We look for the pressure at which HgH4C3I2N (P-1) has a band gap of 1.2 eV. A deviation of up to 0.1 eV is accepted. Each run is an LDA calculation with CP2K. Structure relaxation was done separately, with r2SCAN+D3(BJ). The list of possible settings is fixed: 0, 2, 4 and 8 GPa. Runs at other settings are not possible.

Run 1 is at 2 GPa and gives 1.7 eV.

We are above the target. With one point the direction is unclear, so the next run is at 8 GPa. It yields 1.2 eV.

That is close enough to 1.2 eV. We stop after two runs.